The question is at which biaxial strain in the (001) plane the mean nearest-neighbour distance of HfRh3 (Cu3Au type) reaches 2.7334 Å, within 0.0050 Å. I answered it with r2SCAN calculations in the unnamed plane-wave code. We can only run at -3.6, -2.4, -1.2 and 0 %, which means the closest match among those is the best we can report.

At 0 %, the first calculation comes out at 2.7685 Å. The value so far is too high. Since stretching a crystal usually moves its atoms apart, the next setting to try is −1.2 %, which gave 2.7353 Å. That's within the tolerance, so the search is done.